The task: among 11 crystals of space group Pm-3m, find a crystal with a linear thermal expansion coefficient at 300 K of 10.36 ×10⁻⁶/K, within 0.70 ×10⁻⁶/K. VASP 6.6.1 with PBEsol calculates one candidate after another. Earlier calculations give the Debye temperature of each candidate, as the following table lists.

| candidate | elastic Debye temperature (K) |
|---|---|
| YRh3B | 437.8 |
| La4SeS3 | 299.2 |
| K8SeS3 | 226.5 |
| ScTi3N4 | 943.8 |
| Sc3AlO | 576.8 |
| Sr4SeS3 | 315.6 |
| Sc3TiN4 | 930.3 |
| Na8SeS3 | 333.7 |
| CaCd3F8 | 349.0 |
| Ti4CN3 | 992.8 |
| La4TeS3 | 276.9 |

The choice follows a trend from earlier results for crystals of space group Pm-3m: those with a higher Debye temperature mostly have a smaller linear thermal expansion coefficient at 300 K.

A first calculation for ScTi3N4 yields 7.09 ×10⁻⁶/K.

This is too low, so the next candidate has a lower Debye temperature: Sc3TiN4, with 930.3 K. It gives 8.08 ×10⁻⁶/K.

A lower Debye temperature should raise the value, so we try Sc3AlO (576.8 K) and find 10.05 ×10⁻⁶/K.

That matches the target of 10.36 ×10⁻⁶/K, and the search stops after three runs.